The question is at which biaxial strain in the (0001) plane the density of Hf4AlN3 (P6_3/mmc) comes to 12.25 g/cm³ to within 0.02 g/cm³. It is answered by calculations with PBEsol in VASP. Calculations can be carried out at the following settings only: -1, -0.5, 0, +0.5 and +1 %.

Run 1, at 0 %, gives 12.19 g/cm³. The current result is too low. It is known that stretching a crystal usually lowers its density, so the search moves to −1 %, where the value is 12.34 g/cm³. Estimate (straight line through the last two runs): about −0.40 %. Next run at −0.5 %, nearest available. Result: 12.26 g/cm³. The result agrees with the target of 12.25 g/cm³ to within the tolerance, so the search is complete after three runs.